Among 14 crystals of space group F-43m, we seek one with a transverse speed of sound of 2.376 km/s to within 0.100 km/s, calculating the transverse speed of sound with SevenNet-0 in SevenNet for one candidate at a time.

The candidates and their known values of the mean atomic mass are given in the following table.

```
candidate    mean atomic mass (u)
HfNbFe4                        82
GaInSb2                       107
CsRbGeF6                       45
MgAl4CdO8                      27
MgZnIn4N4F4                    49
YHfNi4                         84
LiCoIrSi                       72
MgSc4ZnN4F4                    29
ZnAl4CuO8                      26
Li4NiF7                        18
TaMnAlCo                       80
ZnIn4CdO8                      55
LiLuRhSb                      102
TaW2Mo                        161
```

In the case of crystals of space group F-43m, earlier work shows that a higher mean atomic mass is largely associated with a lower transverse speed of sound, and the search is steered accordingly.

The first candidate, YHfNi4, gives a transverse speed of sound of 1.968 km/s.

With the value too low, a lower mean atomic mass is sought, and LiCoIrSi (72 u) is selected. It returns 2.365 km/s.

The result agrees with 2.376 km/s within the tolerance, so this crystal is the one sought.